# Finding the thickness of a film with (010) faces that gives InS (Pnnm) a chosen surface energy

For InS (Pnnm), the question is at which thickness of a film with (010) faces the surface energy reaches 0.640 J/m², within 0.006 J/m². Calculations with PBE in VASP answer it one run at a time. It helps to keep in mind that the calculations cover just 5.3, 10.7, 16 and 21.4 Å, and nothing beyond these settings.

Starting at 21.4 Å, the calculation returns 0.762 J/m². The first run already used a setting at one end of the available range, and its result came out too high. That leaves only settings on one side to try, so the next run uses 16 Å. It gives 0.760 J/m². Still short of the target, we push on to 10.7 Å. The run there yields 0.712 J/m². That was a move in the right direction, though it fell short. Going further, to 5.3 Å, gives 0.638 J/m². That result lies within the tolerance, and the search ends here, after four runs.